Which pressure gives TiSiC2 (Cm) the wanted density

Finding the pressure at which the density of TiSiC2 (Cm) is 3.538 g/cm³, within 0.006 g/cm³, took several PBE calculations in the unnamed code, which I describe below. The settings open to us are 0, 1.5, 3 and 6 GPa, and no other values can be run.

The first run, at 6 GPa, gave 3.619 g/cm³. The value so far was too high, and since pressure raises the density, the next setting had to lie on the side that corrects this. I chose 3 GPa, which gave 3.565 g/cm³.

The last two runs, joined by a straight line, point to about 1.5 GPa. I ran the nearest setting available, 1.5 GPa, which came out at 3.537 g/cm³. Since this lies within the tolerance, the search was complete after three runs.